### Target Debye temperature among crystals that contain iridium

The question here is which of 10 crystals that contain iridium has a Debye temperature of 536.6 K, to within 5.0 K. We calculate the Debye temperature for one candidate at a time with PBEsol in the unnamed code.

The volume per atom of each candidate is already known from earlier calculations and is listed below.

| candidate | volume per atom (Å³) |
|---|---|
| LiIr2Si (Heusler) | 11.918 |
| AlIr (CsCl type) | 13.353 |
| AlNiCuIr (Pmmm) | 12.239 |
| IrRu3O8 (Immm) | 10.332 |
| ZrMnIrGe (F-43m) | 14.574 |
| Nb6AlIr (Pm-3) | 16.804 |
| IrWO4 (Cmmm) | 10.906 |
| LiCoIrSi (P3m1) | 10.999 |
| AgIrWMo (Pmm2) | 15.079 |
| PtIrW2 (Pmm2) | 14.858 |

For crystals that contain iridium, previous results suggest that the Debye temperature is usually lower when the volume per atom is larger. This steers the search.

1. A first calculation, for IrWO4, yields a Debye temperature of 437.2 K.
2. The value falls short of the target, which points to a smaller volume per atom. The next candidate is IrRu3O8, with 10.332 Å³, giving 535.1 K.

That matches the target of 536.6 K, and the search stops after two runs.